Crystals of space group Cmmm that contain platinum screened for a wanted longitudinal speed of sound

We searched 10 crystals of space group Cmmm that contain platinum for one with a longitudinal speed of sound of 5.181 km/s, within 0.050 km/s. Each candidate was calculated in turn with SevenNet-0 in SevenNet. Earlier calculations give the mean nearest-neighbour distance of every candidate. These values are listed below.

| candidate | mean nearest-neighbour distance (Å) |
|---|---|
| Fe2NiPt | 2.575 |
| Fe2Ni9Pt | 2.463 |
| Fe2Ni2Pt3Rh | 2.617 |
| YbPd3Pt2 | 2.739 |
| Mn2Ni9Pt | 2.475 |
| Ni2PtRu3 | 2.587 |
| Co3PtSi8 | 2.314 |
| Fe7CoPt8 | 2.648 |
| Fe2CoNi2Pt3 | 2.578 |
| MnFe7Pt8 | 2.630 |

For crystals of space group Cmmm that contain platinum, earlier results show that the longitudinal speed of sound is mostly lower where the mean nearest-neighbour distance is larger. The search made use of this.

The first candidate is Fe2Ni2Pt3Rh. Its longitudinal speed of sound is 4.366 km/s. The value is too low. The next candidate, Fe2Ni9Pt, has a smaller mean nearest-neighbour distance of 2.463 Å and gives 5.361 km/s. A straight line through the last two results puts the target at a mean nearest-neighbour distance of about 2.491 Å. Of the remaining candidates, Mn2Ni9Pt comes nearest (2.475 Å). It gives 5.207 km/s. Its value matches 5.181 km/s within the tolerance, so this crystal is the one we looked for.